Which crystal should we pick? The candidates are 12 crystals of three elements. The goal is a minimum direct gap of 4.19 eV, within 0.20 eV. We compute the minimum direct gap of each candidate separately, with HSE06 in VASP. Keep in mind where the structures come from. They were relaxed earlier with PBE.

The mean atomic mass needs no new calculation. Here are the known values for all candidates.

```
candidate     structure  mean atomic mass (u)
TiSi3O8              C2                    22
LaBO3            P2_1/m                    40
NbCuO3             C2/m                    41
Na2NiF6           Fm-3m                    24
Y2ZnO4              R3m                    44
K2LiSb             Cmcm                    52
PbSb2O6           P-31m                    61
MgZn3O4            Pmm2                    36
HfNiSi     half-Heusler                    88
Al2AsP               C2                    40
CaTa2O6        P4_2/mnm                    55
Li2TiO3            C2/c                    18
```

Among crystals of three elements, a higher mean atomic mass mostly goes with a smaller minimum direct gap. This guides our choice. Candidate one is MgZn3O4, with a result of 2.83 eV. With the result below the target, the search moved to TiSi3O8, whose mean atomic mass is lower at 22 u, and obtained 6.23 eV. Fit a straight line to the last two points. The target falls at a mean atomic mass of roughly 30 u. We pick Na2NiF6 (24 u), the nearest one left. We get 3.96 eV. After three runs, the search stops here. The results so far and the search rule point to a mean atomic mass between 22 u and 24 u. None of the untried candidates has a value in that range. The closest result was that of Na2NiF6, at 3.96 eV.